The question addressed here is at which strain along [100] under uniaxial stress the density of HfGeO4 (I4_1/a) equals 8.367 g/cm³ to within 0.006 g/cm³. Calculations with r2SCAN in the unnamed code are used to answer it. The available runs are restricted to the settings -1.2, 0, +1.2 and +2.4 %.

The first run, at 0 %, gives 8.443 g/cm³.

It is known that stretching a crystal usually lowers its density. With the present value too high, the appropriate next setting is +2.4 %, and it gives 8.363 g/cm³.

With this result the target of 8.367 g/cm³ is met within the tolerance, and the search ends.